Using PBE in SIESTA 5.4.2, we determined the pressure required for the volume per atom of SrSc2SnO6 (R32) to equal 12.52 Å³ within 0.05 Å³. Runs are available at 0, 4, 8 and 12 GPa and at no other settings.

The first calculation, at 0 GPa, gave 13.27 Å³. The value obtained so far was too high. Since pressure lowers the volume per atom, the next run used 4 GPa, which gave 12.85 Å³.

The last two results, joined by a straight line, point to about 7.1 GPa. A calculation at the nearest available setting, 8 GPa, gave 12.50 Å³. The result is within the tolerance, and no further runs were needed. In total the search took three runs.